We seek the biaxial strain in the (111) plane at which W (bcc) has a c-axis product of resistivity and mean free path of 7.54 ×10⁻¹⁶ Ω m² (tolerance 0.04 ×10⁻¹⁶ Ω m²). The c-axis product of resistivity and mean free path is calculated with PBE, using Elk 10.4.9. The geometries used here come from relaxations with PBEsol. Restrict the search to -2, -1, +1 and +2 %, since these are the only settings at which runs can be carried out.

The first run, at +1 %, gives 8.20 ×10⁻¹⁶ Ω m². The result is too high. To find the direction a second run is needed: at −1 % it gives 7.77 ×10⁻¹⁶ Ω m². Linearly, the target would lie at about −2.1 %. The closest setting available is −2 %. It gives 7.54 ×10⁻¹⁶ Ω m². This falls within the tolerance, which ends the search.